The question here is at which thickness of a hydrogen-capped film with (10-10) faces the electron affinity of Ge (P6_3/mmc) comes to 3.079 eV, to within 0.020 eV. Calculations with r2SCAN in the unnamed code are used to find it. We are restricted here to a fixed set of settings, namely 3.5, 6.9, 10.4 and 13.9 Å.

We start with 10.4 Å and obtain 3.491 eV.

The result exceeds the target, and we do not yet know which way to go. So we try 13.9 Å, where the value is 3.550 eV.

The direction was wrong, so we go to the other side, to 3.5 Å. There the value is 3.085 eV.

This value is close enough to the target, so the search is finished.